The task is to find, among 11 crystals that contain palladium, one with a volume per atom of 8.116 Å³, to within 0.400 Å³. Each candidate is calculated separately with PBE in the unnamed plane-wave code.

For all candidates the mean atomic mass is known beforehand. The table below gives it.

```
candidate            mean atomic mass (u)
PdPtF6 (R-3)                         51.9
Pd2BiSb (P-6m2)                     135.9
In2Au6PdBi (P3m1)                   172.7
AuPd (P4/mmm)                       151.7
Fe4Ni3PdB8 (Cm)                      37.0
AgAuPdBi (R-3m)                     155.1
In3Cu2Au4Pd3 (P3m1)                 131.6
Fe3CoNiPd (Amm2)                     65.3
Fe2PdPt (Pmmm)                      103.3
Fe5Pd3Rh2 (P4/mmm)                   80.4
PdPtSi (P3m1)                       109.9
```

Within crystals that contain palladium, the volume per atom has mostly been larger where the mean atomic mass is higher, according to earlier results. This rule, limited to crystals that contain palladium, steers the choice of candidates. The first candidate is PdPtF6, with a volume per atom of 14.408 Å³. Because this is too high, we try Fe4Ni3PdB8, which has a lower mean atomic mass (37.0 u), and obtain 8.225 Å³. That is within the tolerance of the target, and this crystal is the one we wanted.